Target volume per atom of Ge3PbO8 (C2/m): determination of the required strain along [010] under uniaxial stress

For Ge3PbO8 (C2/m), the strain along [010] under uniaxial stress giving a volume per atom of 10.427 Å³ within 0.004 Å³ is located with r2SCAN calculations in VASP 6.6.1. Only -1.6, -0.8, 0, +0.8 and +1.6 % are supported as settings for new runs.

The calculation at 0 % yields 10.403 Å³. It is known that stretching a crystal usually gives it more volume. With the current value too low, +1.6 % was therefore chosen next, and 10.447 Å³ was obtained. A linear estimate from the last two runs puts the target near +0.87 %. At +0.8 %, the closest setting available, 10.425 Å³ is obtained. This is within the tolerance, and the search ends.